# Which of the films with (100) faces that contain oxygen has the target electron affinity?

We look for a crystal with an electron affinity of 3.83 eV, give or take 0.20 eV, among 15 films with (100) faces that contain oxygen. The electron affinity is computed for one candidate after another, with PBEsol in Quantum ESPRESSO. For each candidate, the band gap from earlier calculations is as follows.

| candidate | crystal structure | film | band gap (eV) |
|---|---|---|---|
| ZrTiO4(100) | Pmma | 5.8 Å | 2.205 |
| Li2SnO3(100) | Cmc2_1 | 5.0 Å | 2.509 |
| ZnCdO2(100) | Pmn2_1 | 5.1 Å | 1.022 |
| SiO2(100) | P2_1 | 8.7 Å | 5.184 |
| LaGaO3(100) | Pnma | 8.3 Å | 2.673 |
| TiGeO4(100) | Pmn2_1 | 4.4 Å | 0.960 |
| Li2VAlO4(100) | Pmmn | 4.0 Å | 0.520 |
| ZrGeO4(100) | Cmmm | 6.5 Å | 1.767 |
| In2O3(100) | Pbcn | 15.9 Å | 0.964 |
| HfO2(100) | rutile | 9.6 Å | 4.273 |
| LiGaO2(100) | Pna2_1 | 13.5 Å | 2.005 |
| NaNiO2(100) | C2/m | 5.0 Å | 0.231 |
| TiO2(100) | P4_2/mnm | 11.5 Å | 2.123 |
| Zn2GeSn2O8(100) | C2/m | 10.4 Å | 1.948 |
| KLaTiO4(100) | P4/nmm | 7.6 Å | 2.967 |

Past results for films with (100) faces that contain oxygen point the way: a larger band gap has mostly come with a smaller electron affinity, and the choice follows from that.

To start, we calculate LaGaO3(100) and get 3.36 eV. That is too low, so a crystal with a smaller band gap is next: ZrTiO4(100), whose band gap is 2.205 eV. It gives 4.25 eV. A straight line through the last two results puts the target at a band gap of about 2.426 eV. Of the candidates left, Li2SnO3(100) comes nearest (2.509 eV), and it gives 3.71 eV. That fits the target of 3.83 eV, so this crystal is the answer.